Task: find the biaxial strain in the (001) plane at which the density of Si2GeSnO8 (Cmm2) reaches 5.536 g/cm³, within 0.020 g/cm³. Calculations with PBE in CP2K answer this. Runs are possible only at -3, -2, -1 and 0 %.

Starting at 0 % yields 5.419 g/cm³.

The value so far is too low. Since stretching a crystal usually lowers its density, the next setting is -1 %. It gives 5.496 g/cm³.

Right direction, too short a step. Moving on to -3 % gives 5.651 g/cm³.

Results at -3 % and -1 % bracket the target. The next run is at -2 %, in between, giving 5.574 g/cm³.

With -2 % and -1 % adjacent and the target of 5.536 g/cm³ between their results, the search can go no further. Each misses the tolerance. The closer one is -2 %, giving 5.574 g/cm³. A line through both results meets the target at about -1.5 %.